For SiGe (zinc blende), the thickness of a hydrogen-capped film with (110) faces required to bring the ionisation energy to 5.405 eV, within 0.030 eV, was established by a series of HSE06@PBE calculations with GPAW. The crystal structures had been relaxed beforehand with PBE. The search is limited to the values 4, 5.9, 7.9 and 9.9 Å, at which calculations can be performed.

The search was started at 7.9 Å, where 4.952 eV was found. As the result fell short of the target and one run does not indicate the direction, a second calculation was performed at 5.9 Å, yielding 5.098 eV. The result moved toward the target without reaching it. A run at 4 Å, further in the same direction, gave 5.424 eV. Agreement within the tolerance was thereby reached after three runs, and the search was ended.